# Targeting a specified band gap in H2C9S2N2Cl2 (P-1) through control of pressure

The question addressed is which pressure brings the band gap of H2C9S2N2Cl2 (P-1) to 1.831 eV, within 0.010 eV. Answers are obtained from HSE06+D3 calculations carried out in VASP. Within this study, a crystal can be evaluated at 0, 0.5, 1, 1.5 and 2 GPa only.

Starting at 0 GPa, one obtains 2.014 eV.

The first run used the extreme setting, and the value it gave is too high. Only settings on one side of the range remain, so 1 GPa is tried next. It gives 1.861 eV.

Although the change was in the right direction, the target was not reached. Continuing to 1.5 GPa yields 1.837 eV.

The target of 1.831 eV is thereby met within the tolerance, and the search stops here.